## Candidates among crystals that contain germanium for a required Young's modulus

A Young's modulus of 132.71 GPa, within 3.00 GPa, was sought among 9 crystals that contain germanium by calculating one candidate at a time with PET-MAD-S 1.6 in UPET. For each candidate, the mean nearest-neighbour distance is known from previous calculations and is shown in the table below.

```
candidate   structure  mean nearest-neighbour distance (Å)
Si5Ge            P3m1                                2.361
ZrPtGe2        Pmn2_1                                2.577
SiGe           P6_3mc                                2.395
Si4GeC             Cm                                2.086
Mg2GeSnN4          Pc                                1.941
Si6GeSn3C2         P3                                2.057
GeSnTeS        P4/mmm                                2.943
Si2GeSn2C3         Cm                                1.909
TiTaGe2          P4mm                                2.613
```

Earlier results for crystals that contain germanium show that those with a larger mean nearest-neighbour distance mostly have a lower Young's modulus. This relation was used to guide the choice of candidates. First, Si6GeSn3C2 was calculated, yielding a Young's modulus of 146.50 GPa. This result is too high, so a candidate with a larger mean nearest-neighbour distance was taken next: Si4GeC, with a mean nearest-neighbour distance of 2.086 Å. It gave 177.18 GPa. For Si4GeC, the value departed from the target, showing that the mean nearest-neighbour distance is not all that matters. The search went on. As the value exceeded the target, ZrPtGe2, whose mean nearest-neighbour distance is larger at 2.577 Å, was calculated next and gave 90.60 GPa. A straight line through the last two results indicates a mean nearest-neighbour distance near 2.338 Å. Among those left, Si5Ge (2.361 Å) is nearest and gave 132.13 GPa. The result matches the target of 132.71 GPa, and the search among the crystals was ended.